**Matching a wanted density within crystals that contain germanium: a computational search**

Which of 12 crystals that contain germanium has a density of 6.3 g/cm³, within 0.2 g/cm³? We calculate the density one candidate at a time with PBE in CP2K. Each candidate's mean atomic mass is already available, as shown below.

| candidate | mean atomic mass (u) |
|---|---|
| Lu2Ru2SiGe (Pmn2_1) | 108.8 |
| LaTaGe2O8 (I-4m2) | 49.4 |
| GeSb (NiAs type) | 97.2 |
| TaSiGe (P3_212) | 93.9 |
| Zr3WSi5Ge3 (P2) | 68.0 |
| ZrMoSiGe (Pmmm) | 72.0 |
| ReGe2 (C2/m) | 110.5 |
| LaVGe3 (P6_3/mmc) | 81.5 |
| GeSnSeS (P4/mmm) | 75.6 |
| PtRu3Si3Ge (Pm) | 81.9 |
| Si3Ge3N8 (Pm) | 29.6 |
| Si3Ge2O10 (Imm2) | 26.0 |

For crystals that contain germanium, earlier results suggest that the density is mostly higher where the mean atomic mass is higher, and the search follows this trend. Starting with Si3Ge2O10, we obtain a density of 1.9 g/cm³. The value is too low, and ZrMoSiGe, having a higher mean atomic mass of 72.0 u, is therefore examined. It gives 7.1 g/cm³. Fitting a straight line to the last two results gives a mean atomic mass near 64.9 u. Running Zr3WSi5Ge3, at 68.0 u, yields 6.8 g/cm³. The result is above the target. Next is LaTaGe2O8, with a lower mean atomic mass of 49.4 u, giving 6.3 g/cm³. That matches the target of 6.3 g/cm³, so this is the crystal sought.